### Share of Mg replaced by Ge as a control of the formation energy in Mg3ZnO4 (Cmmm)

The aim is the share of Mg replaced by Ge that brings the formation energy of Mg3ZnO4 (Cmmm) to −2.50 eV/atom within 0.08 eV/atom. The calculations use MACE-MPA-0 in MACE. Calculations are available only at 0, 33.3, 66.7 and 100 %.

We begin at 33.3 %, which gives −1.89 eV/atom. Since the result exceeds the target and the direction of change is not yet known, a second run follows at 66.7 %, yielding −1.34 eV/atom. The change went the wrong way. Reversing to 0 % gives −2.49 eV/atom. The target of −2.50 eV/atom is thus met within the tolerance, and the search stops here.